Which of 13 crystals that contain magnesium has a mean nearest-neighbour distance of 3.1555 Å, to within 0.0400 Å? The mean nearest-neighbour distance is calculated with HISS in the unnamed code, one candidate at a time. The mean atomic mass of each candidate is already known and is listed below.

```
candidate     structure  mean atomic mass (u)
Mg2ZnNiO4            Pm                  29.6
MgO            wurtzite                  20.2
MgGaInSe4           R3m                  75.0
Mg2AlAgSe4        I-42m                  62.4
MgGaInO4            R3m                  39.0
MgZr3            I4/mmm                  74.5
MgGeBi2           I-42d                 128.7
Mg2Sc6O           Fm-3m                  37.1
BaMgAl3           I-4m2                  48.5
MgZnS2             P3m1                  38.5
MgTe        zinc blende                  76.0
BaMgIn3           I-4m2                 101.2
MgBePb2As4          I-4                  93.4
```

Earlier results suggest a rule for crystals that contain magnesium. Those with a higher mean atomic mass mostly show a larger mean nearest-neighbour distance, and the next candidate is picked accordingly. Starting with BaMgAl3, the result is 2.8989 Å. Below the target, so the search moves to a higher mean atomic mass. MgZr3, with 74.5 u, gives 3.1391 Å. This is the crystal that was looked for, so the search ends here.